Using rev-vdW-DF2 in VASP 6.6.1, I calculate the mean nearest-neighbour distance of one candidate at a time, looking among 13 crystals that contain tin for a value of 2.831 Å within 0.030 Å.

The mean atomic mass is already known for each candidate, as listed below.

| candidate | structure | mean atomic mass (u) |
|---|---|---|
| NbSnSe3S | P3m1 | 80.10 |
| ScSnBiTe4 | R3m | 126.15 |
| SiGe2Sn | R3m | 73.01 |
| ZnSnPbS3 | P3m1 | 81.24 |
| VSnSe3S | P3m1 | 73.10 |
| Sn4SeS3 | Imm2 | 81.25 |
| SnC | wurtzite | 65.36 |
| Ga2CdSnO6 | P-3m1 | 46.66 |
| Hf4TiSnS12 | P-1 | 70.29 |
| CdSnS2 | P4mm | 73.81 |
| SnPb7Se6S2 | Pm | 131.69 |
| Cd3Sn5Se8 | Fmm2 | 97.66 |
| Sn2AsI | Pmc2_1 | 109.81 |

Guide for the choice: in earlier results for crystals that contain tin, crystals with a higher mean atomic mass have mostly had a larger mean nearest-neighbour distance.

Starting with NbSnSe3S, I obtain 2.646 Å. Below the target, so the next candidate should have a higher mean atomic mass. Cd3Sn5Se8, at 97.66 u, gives 2.778 Å. The linear estimate from the last two runs is a mean atomic mass near 104.71 u. The closest remaining candidate is Sn2AsI, at 109.81 u. It gives 2.821 Å. This crystal meets the target, which ends the search after three runs.